Finding the strain along [1-100] under uniaxial stress that gives Ga2TeSe (P-6m2) a target uniaxial stress

We look for the strain along [1-100] under uniaxial stress that brings the uniaxial stress of Ga2TeSe (P-6m2) to −1.30 GPa, with a tolerance of 0.10 GPa. Each run uses PBEsol+D3(BJ) in SIESTA. Only the settings -1.6, -0.8, +0.8 and +1.6 % are available for runs.

The search begins at +0.8 %, which gives 0.52 GPa. The current value is too high. From physics we know that more stretching needs more tensile stress, so −1.6 % is the sensible next choice. It yields −1.33 GPa. That meets the target within the tolerance. The search ends here, after two runs.